Sought: the thickness of a film with (110) faces that gives BaTe (rock salt) a band gap of 1.842 eV, within 0.040 eV. All runs were made with HSEsol in VASP 6.6.1. The crystal structures had been relaxed with PBEsol before these calculations. No settings other than 4.9, 9.8, 14.7 and 19.7 Å were considered in the calculations.

First, a run at 4.9 Å is performed, giving 3.051 eV. The extreme setting used first gave too high a value. Consequently, only the settings on one side were left to be tried, and the run with 9.8 Å followed, yielding 2.179 eV. Since the target was approached but not reached, the setting is moved further, to 14.7 Å. This gives 1.954 eV. The last step did not go far enough, although in the right direction. The next run is made at 19.7 Å, yielding 1.859 eV. This value lies within the tolerance, so the search was concluded after four runs.

A complete record of the runs, arranged in the order in which they were made, is given in the table below.

```
thickness (Å)	band gap (eV)
4.9	3.051
9.8	2.179
14.7	1.954
19.7	1.859
```